From 11 crystals of space group I-4m2, find one with a formation energy of -1.0020 eV/atom, to within 0.0700 eV/atom. Candidates are calculated singly with PBEsol in the unnamed code. Known mean nearest-neighbour distances of the candidates, from earlier calculations, are listed below.

```
candidate    mean nearest-neighbour distance (Å)
CoCuRhMo                                   2.574
NbVC                                       2.024
Ta2Bi3N3O4                                 2.154
La3Ge2N3O4                                 2.119
Hg5Se2S3                                   2.580
Mg2Zn2HgSe5                                2.508
Zr2HfAlN4                                  2.134
GaGeSbTe4                                  2.890
InGeSbSe4                                  2.767
CsRbOs4O12                                 2.028
HfTi2TaN4                                  2.142
```

Among crystals of space group I-4m2, a larger mean nearest-neighbour distance has mostly gone with a higher formation energy in earlier results, so the search uses this as a guide.

For GaGeSbTe4, the first candidate, the calculation gives -0.0271 eV/atom. Above the target: a smaller mean nearest-neighbour distance is needed, and Mg2Zn2HgSe5, at 2.508 Å, gives -0.7793 eV/atom. Since the value is too high, the search moves to a smaller mean nearest-neighbour distance. The choice is Ta2Bi3N3O4 (2.154 Å), which gives -0.9833 eV/atom. Result: Ta2Bi3N3O4 has the sought value, -0.9833 eV/atom, found after three runs.